### Finding a target longitudinal speed of sound among crystals that contain sulfur

Candidates are 12 crystals that contain sulfur. Want longitudinal speed of sound at 4.14 km/s, within 0.10 km/s. PBEsol in SIESTA, one at a time. Each candidate already has a calculated volume per atom. The values are below.

| candidate | structure | volume per atom (Å³) |
|---|---|---|
| Lu2ZnS4 | spinel | 22.1 |
| Cs4SnS4 | P-43m | 37.2 |
| TaS | I4_1md | 15.0 |
| ZnCdHg2S4 | P-42m | 23.8 |
| InCdPS | R3m | 25.2 |
| Cd2SeS | I-42d | 26.1 |
| MgCd2SeS2 | P3m1 | 25.5 |
| Ga2SiS | I-42d | 21.7 |
| Ba3SeS2 | P-6m2 | 33.2 |
| GeSnS4 | I-4 | 25.5 |
| SnS2 | Fd-3m | 23.5 |
| ZrS | NiAs type | 17.2 |

We pick using a trend seen before in crystals that contain sulfur. Those with a larger volume per atom mostly have a lower longitudinal speed of sound. The trend is not assumed beyond crystals that contain sulfur.

Started with Lu2ZnS4. Got 4.40 km/s. Over target, so larger volume per atom next. Candidate ZnCdHg2S4, volume per atom 23.8 Å³. Result: 3.74 km/s. Linear estimate for volume per atom: 22.8 Å³. SnS2 is closest among those left, with 23.5 Å³. Value 4.16 km/s. So this crystal meets the target of 4.14 km/s. Search finished after three runs.